The mean nearest-neighbour distance across crystals of space group Pbcn and the search for a target value

We ask which of 12 crystals of space group Pbcn has a mean nearest-neighbour distance of 2.6161 Å, within 0.0300 Å, and calculate the mean nearest-neighbour distance one candidate at a time with r2SCAN in VASP.

For every candidate, we know the mean atomic mass in advance, as the table shows.

| candidate | mean atomic mass (u) |
|---|---|
| Al2O3 | 20.39 |
| Sc2O3 | 27.58 |
| PbO2 | 79.73 |
| SnSe2 | 92.22 |
| CdCl2 | 61.10 |
| La2O3 | 65.16 |
| GeSe2 | 76.86 |
| TiSe2 | 68.60 |
| TiO2 | 26.62 |
| CaCl2 | 36.99 |
| Y2O3 | 45.16 |
| ZrO2 | 41.07 |

Among crystals of space group Pbcn, a higher mean atomic mass mostly goes with a larger mean nearest-neighbour distance, according to earlier results. The search uses this to pick the next candidate. The search starts with ZrO2 and yields 2.0465 Å. The result falls short of the target. We therefore pick SnSe2, whose mean atomic mass is higher at 92.22 u, and obtain 2.6022 Å. It is the crystal the search is after, so no further candidate is checked.